# Matching a target work function within a set of films that contain gallium

We search 8 films that contain gallium for a work function of 3.88 eV, within 0.05 eV, and calculate the work function for one candidate at a time with PBEsol in SIESTA.

The following table shows the mean nearest-neighbour distance of the candidates, which earlier calculations provide.

| candidate | crystal structure | film | mean nearest-neighbour distance (Å) |
|---|---|---|---|
| Hf5Ga4Sn6(0001) | – | 13 Å, Ga at the surface | 2.8581 |
| HfGaCo2(110) | – | 9 Å, Ga at the surface | 2.5411 |
| LaGa2(10-11) | – | 9 Å, Ga at the surface | 2.7321 |
| Ga2In3N5(110) | – | 8 Å, Ga at the surface | 2.1704 |
| La3Ga4Pd2(10-11) | – | 9 Å, Pd at the surface | 2.6847 |
| TiGaSb(100) | Fdd2 | 6.6 Å | 2.6796 |
| GaCuTe2(11-20) | R-3m | 6.0 Å | 2.6770 |
| GaInBiSb(11-20) | R3m | 6.8 Å | 2.7582 |

Earlier results show a trend for films that contain gallium. When their mean nearest-neighbour distance is larger, their work function is mostly smaller, so I let this guide the choice.

For the first candidate, GaCuTe2(11-20), we obtain 4.65 eV.

Since the last value is too high, the next candidate is Hf5Ga4Sn6(0001), with a larger mean nearest-neighbour distance of 2.8581 Å. We obtain 3.58 eV.

From a linear estimate based on the last two results, we expect the target near a mean nearest-neighbour distance of 2.8073 Å. The nearest remaining candidate is GaInBiSb(11-20), at 2.7582 Å, which yields 4.28 eV.

For the target of 3.88 eV, the rule and the results so far narrow the mean nearest-neighbour distance to the range between 2.7582 Å and 2.8581 Å. None of the remaining candidates lies in that range, so the search finds no crystal. Hf5Ga4Sn6(0001)'s value of 3.58 eV is the closest I obtain.